Here the search runs over 8 crystals of space group P2/m that contain antimony: the aim is a Young's modulus of 146.67 GPa, within 4.00 GPa, and each candidate is calculated on its own with PBEsol in the unnamed plane-wave code.

For each candidate, the mean nearest-neighbour distance has already been calculated. Those values are as follows.

```
candidate     mean nearest-neighbour distance (Å)
MnCoSb4                                    2.5358
BaSrMg4Sb4                                 2.9727
Li2YSbTe2Se2                               2.8500
TaSbO5                                     1.9286
SrEuMg4Sb4                                 2.9397
Li2YSbSe4                                  2.7992
Li2YSbTe4                                  2.9970
SrCaMg4Sb4                                 2.9289
```

The choice is guided by what earlier results show for crystals of space group P2/m that contain antimony: those with a larger mean nearest-neighbour distance mostly have a lower Young's modulus. The search opens with Li2YSbTe2Se2, and the result is 57.53 GPa. The result falls short, pointing to a crystal with a smaller mean nearest-neighbour distance. We take TaSbO5, at 1.9286 Å, and obtain 178.93 GPa. Too high, so we turn to a larger mean nearest-neighbour distance, choosing MnCoSb4 (2.5358 Å), which gives 146.10 GPa. This crystal is the one the search set out to find.